Here we search 14 crystals that contain copper for an elastic constant C12 of 243 GPa within 6 GPa. We run PET-OMat-S calculations in UPET, one candidate after the other. Before starting, it helps to look at what is already known. The formation energy of each candidate has been calculated before and is given below.

| candidate | structure | formation energy (eV/atom) |
|---|---|---|
| Cu7Ag2Pt3 | P-4m2 | -0.0720 |
| TiCu | CsCl type | -0.0545 |
| NiCuRu4 | P-3m1 | 0.1752 |
| Al6CoNiCu2 | P3m1 | -0.4165 |
| Al2CuAsTe2 | I-4m2 | -0.3789 |
| ScInCu2 | Heusler | -0.3249 |
| ScGaCu2Se4 | I-4 | -0.7100 |
| CoNi2Cu2 | R3m | 0.0343 |
| Ni2CuSn | P-6m2 | 0.1138 |
| NaCuSe | P4/nmm | -0.5981 |
| NiCuRhRu | F-43m | 0.3051 |
| Ni2CuMo | P-6m2 | 0.0965 |
| Co2NiCu | R-3m | 0.0733 |
| AlCu7Ag8 | P3m1 | 0.0698 |

The search is guided by a trend seen in earlier results for crystals that contain copper, where a higher formation energy mostly goes with a higher elastic constant C12. For AlCu7Ag8, our first candidate, the calculation gives 94 GPa. To bring the result up, we pick a crystal with a higher formation energy, namely NiCuRhRu at 0.3051 eV/atom. The calculation gives 240 GPa. This result agrees with 243 GPa within the tolerance, and the search ends with this crystal after two runs.